The target is a transverse strain of 0.532 % for MgZnO2 (P4mm), within 0.050 %. The setting to vary is the strain along [001] under uniaxial stress. Each run uses PET-OMAD-S in UPET. Only the following settings can be computed: -1.5, -0.75, +0.75 and +1.5 %.

At +1.5 %, the first run yields -0.453 %.

The value so far is too low. We know that a crystal that is stretched in one direction usually shrinks across it. The next setting is therefore -0.75 %. It gives 0.252 %.

A straight line through the last two runs reaches the target at about -1.64 %. The nearest available setting is -1.5 %. It gives 0.514 %.

That lies within the tolerance. The search took three runs.